The strain along [0001] under uniaxial stress at which MgSi2 (R-3m) attains a chosen volume per atom

For MgSi2 (R-3m), we searched for the strain along [0001] under uniaxial stress that brings the volume per atom to 19.39 Å³, allowing a deviation of 0.02 Å³, using CHGNet 0.3.0 as implemented in the chgnet package. Runs are available at -0.8, 0, +0.8 and +1.6 % and at no other settings.

Beginning at 0 %, we find 19.50 Å³. The value so far is too high. Since stretching a crystal usually gives it more volume, the next run moved to -0.8 %, which gave 19.40 Å³. This is within the tolerance of the target value, so the search ends here after two runs.